### Pressure required for a target density in Ni3B (Pnma)

For Ni3B (Pnma), the pressure that gives a density of 8.366 g/cm³ within 0.020 g/cm³ is determined with optB88-vdW, using SIESTA. Runs are possible only at the following settings: 0, 3, 6 and 12 GPa.

At 0 GPa, a value of 8.196 g/cm³ is obtained in the first run. The value obtained so far is too low. Since pressure raises the density, 6 GPa was run next, and 8.408 g/cm³ was obtained. The results at 0 GPa and 6 GPa bracket the target. A run at 3 GPa is therefore made and yields 8.309 g/cm³. Between the adjacent settings 3 GPa and 6 GPa the result passes 8.366 g/cm³, but neither run is within the tolerance. The search therefore ends with no setting found. 8.408 g/cm³, for 6 GPa, is the closest value, and a straight line between the two results reaches 8.366 g/cm³ at about 4.7 GPa.